### Transverse strain of HfSi2O6 (C222) and the strain along [010] under uniaxial stress required for a given value

Calculations with PBE in the unnamed plane-wave code are carried out at several values of the strain along [010] under uniaxial stress until the transverse strain of HfSi2O6 (C222) lies within 0.070 % of -0.682 %. The available runs are limited to the settings -2, -1, +1 and +2 %.

The first calculation, at -1 %, yields 0.336 %. It is known that a crystal that is stretched in one direction usually shrinks across it. With the current value too high, the appropriate next setting is therefore +1 %, giving -0.344 %.

Linear estimation from the last two runs suggests +2.0 %. Taking the nearest available setting, +2 %, one obtains -0.686 %. This falls within the tolerance of the target, so the search ends.